Goal: find one of 10 crystals that contain barium with a minimum direct gap of 3.003 eV, within 0.200 eV. Candidates are calculated one by one with HSE06@PBE in GPAW 26.7.0. The crystal structures were relaxed with PBE before these calculations. Candidates and their known mean atomic mass:

| candidate | structure | mean atomic mass (u) |
|---|---|---|
| BaHf2PbO6 | P4/mmm | 79.75 |
| BaPbAsI | Pmm2 | 136.59 |
| Ba3BiP | P-6m2 | 130.39 |
| BaSrZrSnO6 | I-4 | 53.09 |
| BaZr2PbO6 | Amm2 | 62.30 |
| Cs2BaPbBr6 | P4/mmm | 108.98 |
| Ba4TaNbAl2O12 | I4/mmm | 53.46 |
| Ba2NaLiBi2 | P-62m | 120.42 |
| BaZrAl2O6 | I-42m | 37.85 |
| Ba3Se2S | P-6m2 | 100.33 |

Among crystals that contain barium, a higher mean atomic mass mostly goes with a smaller minimum direct gap. Earlier results show this, and the search uses it.

1. First we calculate Ba3BiP. The minimum direct gap is 0.985 eV.
2. The result is below the target. Next is BaHf2PbO6, whose mean atomic mass is lower, at 79.75 u. It gives 4.817 eV.
3. A straight line through the last two results points to a mean atomic mass of about 103.72 u. So Ba3Se2S, with 100.33 u, is next. This gives 3.149 eV.

This crystal is the match. The search took three runs.